Finding a crystal with a given transverse speed of sound among crystals that contain titanium

Among 9 crystals that contain titanium, we look for one with a transverse speed of sound of 3.5 km/s ± 0.1 km/s. Candidates are calculated one by one with r2SCAN in the unnamed plane-wave code. Earlier calculations give the mean nearest-neighbour distance of each candidate:

```
candidate	mean nearest-neighbour distance (Å)
TiAlCu2 (P4mm)	2.54
TiRu (CsCl type)	2.66
TiTaCo6 (P-6m2)	2.45
Ti3AlN4 (R-3m)	2.07
HfTiPC (P4/mmm)	2.36
TiAlCu (P3m1)	2.67
TiO2 (C2/m)	1.85
TiIr2W (P4/mmm)	2.74
Ti3SnC (Pm-3m)	2.29
```

Among crystals that contain titanium, a larger mean nearest-neighbour distance has mostly gone with a lower transverse speed of sound in earlier results, and the search uses this.

For HfTiPC, the first candidate, the calculated transverse speed of sound is 4.0 km/s. The result lies above the target. A crystal with a larger mean nearest-neighbour distance comes next, TiTaCo6 (2.45 Å), and gives 3.5 km/s. After two runs, TiTaCo6 reaches 3.5 km/s, close enough to 3.5 km/s.